A wanted mean nearest-neighbour distance sought among crystals of three elements

Among 8 crystals of three elements, one with a mean nearest-neighbour distance of 2.0689 Å, within 0.0500 Å, is sought. The mean nearest-neighbour distance is calculated for one candidate after another with TPSS in VASP.

Values of the mean atomic mass are known for all candidates and are summarised below.

| candidate | mean atomic mass (u) |
|---|---|
| ZnSO4 (I-4) | 26.91 |
| LaAlO3 (cubic perovskite) | 42.78 |
| CsSrI3 (cubic perovskite) | 120.25 |
| Mg3CdSe4 (Cm) | 62.65 |
| RbGeBr3 (cubic perovskite) | 79.56 |
| MnRh2Sn (Heusler) | 94.87 |
| La2SbP (P4/mmm) | 107.64 |
| Al5InN6 (P3m1) | 27.81 |

Earlier results for crystals of three elements show that a higher mean atomic mass mostly goes with a larger mean nearest-neighbour distance. This is used to guide the choice. The first candidate is CsSrI3, for which a mean nearest-neighbour distance of 3.5166 Å is obtained. The value lies above the target. The next candidate, LaAlO3, has a lower mean atomic mass (42.78 u) and yields 2.0527 Å. This crystal matches the target of 2.0689 Å, and the search is stopped.